Screening crystals of three elements for a given value of band gap

The band gap of 9 crystals of three elements is calculated one by one with PW91 in GPAW 26.7.0 until one comes within 0.2 eV of 3.8 eV.

The following table lists the mean nearest-neighbour distance of each candidate, taken from earlier calculations.

| candidate | mean nearest-neighbour distance (Å) |
|---|---|
| ZnCd3Se4 (P3m1) | 2.6003 |
| Mg2SeS (P-4m2) | 2.5064 |
| SiGeO4 (I-4) | 1.6655 |
| KZnF3 (cubic perovskite) | 2.2212 |
| Zr3TaC4 (Pm-3m) | 2.3181 |
| In3As2P (I-4m2) | 2.6282 |
| TiZn2Ni (Heusler) | 2.5995 |
| CsAlO2 (Fd-3m) | 2.1861 |
| In4SbAs3 (P-43m) | 2.7078 |

Since earlier results for crystals of three elements show that those with a larger mean nearest-neighbour distance mostly have a smaller band gap, the mean nearest-neighbour distance of each candidate offered a guide to where its band gap would lie. In3As2P is calculated first. Its band gap is 0.0 eV. The result is too low. Turning to a smaller mean nearest-neighbour distance, the next candidate is KZnF3 (2.2212 Å), which gives 3.7 eV. The search ends here, as this crystal is the one that was looked for.